# Which biaxial strain in the (100) plane gives Sb2Se3 (Pnma) the mean nearest-neighbour distance I wanted

At what biaxial strain in the (100) plane does Sb2Se3 (Pnma) reach a mean nearest-neighbour distance of 2.697 Å, within 0.001 Å? I worked it out with PET-OMat-S+D3(BJ) calculations in UPET 0.3.1. Runs are only possible at -4.5, -3, -1.5 and 0 %, so I'll stick to those.

My first run was at 0 %, which gives 2.693 Å. A run at one limit of the range gave a value that is too low. The search can only move inward from there. Next comes -1.5 %, with a result of 2.696 Å. That meets the target within the tolerance, after two runs.